The aim is to find the pressure at which the lattice parameter b of BeSnTeC (I2_12_12_1) equals 5.076 Å to within 0.001 Å. Calculations were performed with MACE-MPA-0 in MACE 0.3.16. Within this data set, the setting takes the values 0, 1.5, 3 and 4.5 GPa only.

The initial calculation at 0 GPa yields 5.058 Å.

An end setting was used first and its value is too low. Only one side is left to search, and 1.5 GPa comes next, with 5.076 Å. This is within the tolerance, and the search ends after two runs.